Crystals of space group P-6m2 with a chosen Young's modulus

This entry searches 12 crystals of space group P-6m2 for one with a Young's modulus of 55.63 GPa, within 10.00 GPa. Each candidate is calculated in turn with PET-OMAD-S in UPET. Earlier calculations already give the mean nearest-neighbour distance for every candidate, as listed here.

```
candidate   mean nearest-neighbour distance (Å)
Sc3Hf                                    3.1201
NiRu3                                    2.5688
CaYGeH                                   2.4763
Ge2SnC                                   2.1515
VWN2                                     2.1078
InAg3Au3Sn                               2.9070
NbRuCN                                   2.0289
ZnSiN2                                   1.9222
Zr4AlGe                                  2.8152
Zr4AlCdC2                                2.4801
Sn2SbCl                                  3.0695
Ti2NCl                                   2.2346
```

The choice here is guided by earlier results for crystals of space group P-6m2, where a larger mean nearest-neighbour distance has mostly come with a lower Young's modulus. The first candidate is Ge2SnC, and its Young's modulus comes out as 133.44 GPa. That is too high, so the next candidate has a larger mean nearest-neighbour distance: CaYGeH, with 2.4763 Å. It gives 59.99 GPa. So this is the crystal in question, and the search stops after two runs.